## Locating a wanted mean nearest-neighbour distance among crystals of space group Pmm2

Calculations with SevenNet-0 in SevenNet search 15 crystals of space group Pmm2 for a mean nearest-neighbour distance of 2.60 Å, within 0.03 Å, one candidate at a time.

The known mean atomic mass of the candidates is collected in the following table.

| candidate | mean atomic mass (u) |
|---|---|
| Cu3Ag3Sn2 | 93.96 |
| AlGa3P4 | 45.01 |
| Co3Cu3Sn2 | 75.61 |
| Ti3TaN4 | 47.57 |
| KLiTa2O6 | 50.39 |
| TiRuPb2O6 | 65.93 |
| Ca2LaTaO6 | 49.60 |
| CuIrWMo | 133.89 |
| MgHf2Ti | 107.29 |
| AlGa2InSb4 | 96.04 |
| LiAlPb2O6 | 54.43 |
| CsLaAl2Ge2 | 78.51 |
| Na2TaNbO6 | 41.58 |
| ScTaPb2O6 | 73.63 |
| CaTi2PbO6 | 43.90 |

Among crystals of space group Pmm2, a higher mean atomic mass mostly goes with a larger mean nearest-neighbour distance, as earlier results show. The search uses this to pick candidates.

1. First in line is Ti3TaN4, with a calculated mean nearest-neighbour distance of 2.16 Å.
2. Since the value is too low, the search moves to CsLaAl2Ge2, whose mean atomic mass is higher at 78.51 u. Its result is 2.82 Å.
3. The linear estimate from the two latest results points to a mean atomic mass near 68.20 u. The closest remaining candidate is TiRuPb2O6, at 65.93 u, which yields 2.07 Å.
4. A linear estimate calls for a mean atomic mass of about 74.82 u. The nearest candidate still untried is Co3Cu3Sn2, at 75.61 u, and its result is 2.58 Å.

This crystal is the one the search looks for, so the search ends.